Among 15 crystals that contain bromine, we look for one with an elastic constant C13 of 10 GPa, within 1 GPa, calculating each candidate separately with MACE-MPA-0 in MACE 0.3.16.

The formation energy of each candidate is known from earlier calculations and is listed below.

| candidate | formation energy (eV/atom) |
|---|---|
| SrCaBr4 (R-3m) | -2.21 |
| Tl3BrCl2 (P-6m2) | -1.06 |
| Mg2SbBr (R-3m) | -0.71 |
| Ag3I2Br (P-3m1) | -0.36 |
| SrPBr (I4mm) | -0.88 |
| KScPBr (R3m) | -1.33 |
| Y2PBr2Cl (P4/mmm) | -1.70 |
| K2Na2Br2O (I4/mmm) | -1.50 |
| Zn2AsBr (R-3m) | -0.28 |
| ThPbBr6 (P-31c) | -1.62 |
| Hg2BiBr (R-3m) | -0.12 |
| Zn2SbBr (R-3m) | -0.19 |
| Mg2BiBr (R-3m) | -0.58 |
| Hg2SbBr (P3m1) | -0.13 |
| LiCrAsBr (P3m1) | -0.56 |

Among crystals that contain bromine, a higher formation energy mostly goes with a higher elastic constant C13, according to earlier results. The search uses this to choose the next candidate.

First in line is Hg2SbBr, with a calculated value of 28 GPa.

The result lies above the target. The next candidate therefore has a lower formation energy: Tl3BrCl2, at -1.06 eV/atom, which gives 15 GPa.

A linear estimate from the last two results places the target near a formation energy of -1.42 eV/atom. The closest remaining candidate is K2Na2Br2O (-1.50 eV/atom), which yields 12 GPa.

A linear estimate based on the last two results points to a formation energy of about -1.79 eV/atom, and Y2PBr2Cl, the nearest remaining candidate at -1.70 eV/atom, yields 0 GPa.

Next comes ThPbBr6, whose formation energy of -1.62 eV/atom is closest to the linear estimate of -1.53 eV/atom. Its result is 10 GPa.

The result is close enough to 10 GPa, so this crystal is the one the search was looking for.